The aim is a crystal among 8 crystals of space group Im-3m whose entropy at 298 K is 30.6 J/(K·mol of atoms), within 0.5 J/(K·mol of atoms). The entropy at 298 K is obtained with PET-OMAD-S in UPET 0.3.1 for one candidate after another. The mean atomic mass is already known for each candidate:

| candidate | mean atomic mass (u) |
|---|---|
| Ti3Ru4Si | 72.0 |
| Mg4Ag3Au | 77.2 |
| LiSc3Pd4 | 70.9 |
| Al4NiOs3 | 92.2 |
| Al4Ru3Os | 75.2 |
| Mg4AuRh3 | 75.4 |
| Al3Ru4Si | 64.2 |
| Mg4AgAu3 | 99.5 |

Earlier data on crystals of space group Im-3m show that the entropy at 298 K is mostly higher where the mean atomic mass is higher. This holds for crystals of space group Im-3m and directs the search.

First, Ti3Ru4Si is calculated: 24.9 J/(K·mol of atoms).

This is too low, so a crystal with a higher mean atomic mass is next: Mg4Ag3Au, at 77.2 u. It gives 38.0 J/(K·mol of atoms).

By a straight line through the two latest results, the target lies near a mean atomic mass of 74.3 u. The nearest remaining candidate is Al4Ru3Os, with 75.2 u, which gives 25.9 J/(K·mol of atoms).

With the value too low, the next candidate is Mg4AuRh3, with a higher mean atomic mass (75.4 u). It yields 30.4 J/(K·mol of atoms).

The search ends with this crystal, which meets the target of 30.6 J/(K·mol of atoms) after four runs.